## Search over share of Na replaced by Li for a target mean nearest-neighbour distance of NaBiS2 (R-3m)

Target: a mean nearest-neighbour distance of 2.775 Å (within 0.003 Å) for NaBiS2 (R-3m). The share of Na replaced by Li is varied and each setting is calculated with PBE in the unnamed plane-wave code. The entries for this crystal cover 0, 33.3, 66.7 and 100 % and no other settings.

Starting at 0 %, the run gives 2.879 Å.

A value above the target at the end of the range leaves only one direction open. The run with 66.7 % comes next and gives 2.776 Å. The result meets the target of 2.775 Å within the tolerance. The search is complete.